**Mg3ZnS4 (Pm-3m): determination of the share of S replaced by Se that yields a specified density**

Calculations with PBEsol in VASP were used to establish at which share of S replaced by Se the density of Mg3ZnS4 (Pm-3m) comes to 4.278 g/cm³, with a tolerance of 0.070 g/cm³. Only the settings 0, 25, 50, 75 and 100 % can be used for the runs.

At 100 %, the first calculation yielded 4.771 g/cm³. A value that was too high was obtained with the first run, which used an extreme setting. Settings on one side only are left to be tried. 50 % was run next and yielded 4.068 g/cm³. From a straight line through the last two points, the target is expected at approximately 65 %, so the nearest available setting, 75 %, was used next, giving 4.429 g/cm³. Neither 50 % nor 75 % gives a result within the tolerance of the target, although 4.278 g/cm³ lies between the two. No further settings are available between them. The best result is 4.429 g/cm³, obtained with 75 %, and the target corresponds to about 65 % on a straight line between the two results.